At which biaxial strain in the (0001) plane does the in-plane stress of Ag3SbS3 (R3c) reach −0.778 GPa, to within 0.050 GPa? We answer this with LDA calculations in VASP 6.6.1. Keep in mind that runs can be done only at -2.4, -1.2, +1.2 and +2.4 %.

Starting at +2.4 %, we get 0.261 GPa. Because more stretching needs more tensile stress, a value that is too high calls for −1.2 % next. This run gives −0.346 GPa.

From the last two runs, a linear estimate places the target at about −3.8 %. At −2.4 %, the nearest available setting, we obtain −0.765 GPa. This is within the tolerance, so the search ends here.